To find at which strain along [010] under uniaxial stress the volume per atom of Ga3AlN4 (Pm) comes to 10.957 Å³, within 0.009 Å³, we ran calculations with PET-OMAD-S+D3(BJ) in UPET 0.3.1. Runs are possible at -1.2, 0, +1.2 and +2.4 % and at no other setting.

The search begins at +2.4 %. The result is 11.081 Å³. So far the result is too high. It is known that stretching a crystal usually gives it more volume, and this points to +1.2 % as the next setting. That run gives 11.022 Å³. From the last two runs, a linear estimate places the target near -0.1 %. The run at 0 %, the nearest available setting, gives 10.960 Å³. At 0 %, the result is 10.960 Å³, which meets the target. The search took three runs.

The runs discussed so far are summarized below, in the sequence in which they were performed.

| strain (%) | volume per atom (Å³) |
|---|---|
| 2.4 | 11.081 |
| 1.2 | 11.022 |
| 0 | 10.960 |